Using PET-OMAD-S in UPET, we calculate the volume per atom of 14 crystals that contain indium one by one until a value of 22.6 Å³, within 0.7 Å³, is found.

As a guide, the known values of the mean atomic mass are listed below for each candidate.

```
candidate      structure  mean atomic mass (u)
Al5In2              R-3m                 52.08
AlInF6               R-3                 31.97
Al2InSb3            Imm2                 89.01
Al2In2BN5          I-4m2                 36.44
AlIn3O6               R3                 46.74
In4AsP3            P-43m                 78.39
Li2InSb           P4/mmm                 62.62
In2BAs3             Imm2                 77.54
In4Au               C2/m                131.25
AlGaIn6Se8         P-42m                 88.59
AlGaIn2Sb2As2         Pm                 89.96
In5Bi3            I4/mcm                150.13
Sc2AlIn2N5          R-3m                 41.66
Al4Ga3InN8            Cm                 34.00
```

Among crystals that contain indium, a higher mean atomic mass has mostly gone together with a larger volume per atom in earlier results, and the choice of candidates is guided by this.

For AlGaIn2Sb2As2, the first candidate, the volume per atom comes out as 28.5 Å³. This is too high, so a crystal with a lower mean atomic mass comes next: Li2InSb, whose mean atomic mass is 62.62 u. It gives 19.7 Å³. The last two results define a straight line that reaches the target at a mean atomic mass of about 71.63 u. The nearest candidate still available is In2BAs3, with 77.54 u, and its result is 22.5 Å³. This crystal matches the target of 22.6 Å³ within the tolerance and is the one that was looked for.